Memo: which of the films that contain bismuth meets the wanted minimum direct gap

The question is which of 13 films that contain bismuth has a minimum direct gap of 1.9 eV, within 0.1 eV. I calculate the minimum direct gap with PBE in Quantum ESPRESSO, one candidate at a time.

I collected the mean nearest-neighbour distance of the candidates from earlier calculations in the following table.

| candidate | crystal structure | film | mean nearest-neighbour distance (Å) |
|---|---|---|---|
| BiAsO4(001) | I4_1/a | 8.9 Å | 1.8531 |
| LiBiO3(11-20) | R-3c | 8.2 Å | 1.9731 |
| BiS2(001) | C2/m | 13.2 Å | 2.4235 |
| BiSb(010) | P2_1/m | 11.2 Å | 2.9142 |
| KBiO3(11-20) | R-3c | 6.0 Å | 2.1949 |
| Bi2SeO2(101) | I4/mmm | 7.5 Å | 2.3257 |
| Ba2TaBiO6(010) | C2/m | 12.2 Å | 2.1403 |
| LaAl2BiO6(100) | I-42m | 5.4 Å | 1.9246 |
| Na3Li3Bi2(11-20) | P-6m2 | 13.0 Å | 2.9657 |
| GaInBi2(11-20) | P3m1 | 9.4 Å | 2.8173 |
| Ba3SrBi2(100) | Immm | 5.3 Å | 3.4909 |
| InBi(110) | – | 10 Å, Bi at the surface | 2.9489 |
| In2BiSb(11-20) | – | 7 Å, Bi at the surface | 2.8965 |

Earlier results for films that contain bismuth show that those with a larger mean nearest-neighbour distance mostly have a smaller minimum direct gap. This relation guides the choice among the candidates.

The first candidate is LaAl2BiO6(100), with a minimum direct gap of 3.4 eV.

The value lies above the target, which points to a larger mean nearest-neighbour distance. The next candidate is BiS2(001), with 2.4235 Å, and it yields 1.4 eV.

A straight line through the last two points gives a target mean nearest-neighbour distance of roughly 2.2988 Å. Among those left, Bi2SeO2(101) is closest at 2.3257 Å, and its result is 1.9 eV.

The result meets the target value 1.9 eV, so this is the crystal I was looking for.